We have 9 crystals of space group I4/mmm that contain carbon. We want one whose minimum direct gap is 4.7 eV, give or take 0.1 eV. The minimum direct gap comes from PBE calculations in VASP, one crystal after another. Here is the volume per atom for each candidate, taken from earlier calculations.

| candidate | volume per atom (Å³) |
|---|---|
| Cd4CF4 | 14.17 |
| SrC2 | 19.35 |
| Li2CN2 | 11.95 |
| C | 6.02 |
| BaC2 | 23.54 |
| Cd4CCl4 | 20.01 |
| MgC2 | 12.47 |
| CaC2 | 16.17 |
| Mg4CBr4 | 20.23 |

Earlier results for crystals of space group I4/mmm that contain carbon give a useful rule. A larger volume per atom mostly comes with a smaller minimum direct gap. So the volume per atom guides the choice.

1. We start with SrC2. The result is 2.5 eV.
2. Below the target. Next candidate: Li2CN2, with a smaller volume per atom of 11.95 Å³. Result: 3.8 eV.
3. A straight line through the last two results reaches the target at a volume per atom near 6.83 Å³. The closest candidate still left is C (6.02 Å³), which gives 4.7 eV.

That matches the target. The search stops here.